Volume per atom of Sr2TiSnO6 (P4/mmm) as a function of pressure

This search looks for the pressure at which the volume per atom of Sr2TiSnO6 (P4/mmm) comes to 12.51 Å³, to within 0.05 Å³. CHGNet 0.3.0+D3(BJ) calculations, run in the chgnet package. Runs are possible only at 0, 4, 8 and 16 GPa.

The first calculation, at 0 GPa, returns 12.84 Å³. As pressure lowers the volume per atom, a value that is too high calls for a step toward 8 GPa. That run gives 12.25 Å³.

The last two runs put the target at about 4.5 GPa on a straight line. The closest setting, 4 GPa, gives 12.52 Å³. The target is met within tolerance after three runs. No further runs.